**Biaxial strain in the (001) plane needed to reach a target volume per atom in MgZnO2 (P-4m2)**

For MgZnO2 (P-4m2), the question is which biaxial strain in the (001) plane gives a volume per atom of 12.151 Å³, within 0.009 Å³. Calculations with optB88-vdW, run in SIESTA, are used to answer it. The runs were limited to -1.5, -0.75, 0, +0.75 and +1.5 %, and any answer has to be chosen from among these settings.

At 0 %, the starting point, the result is 12.249 Å³. The value so far is too high. Since stretching a crystal usually gives it more volume, the next setting to try is -0.75 %, which gives 12.200 Å³. The last two results, joined by a straight line, reach the target at about -1.50 %. Taking the nearest available setting, -1.5 %, gives 12.153 Å³. The value is within the tolerance, which completes the search after three runs.

Each run mentioned above appears in the table below, listed in the order of execution.

| strain (%) | volume per atom (Å³) |
|---|---|
| 0 | 12.249 |
| -0.75 | 12.200 |
| -1.5 | 12.153 |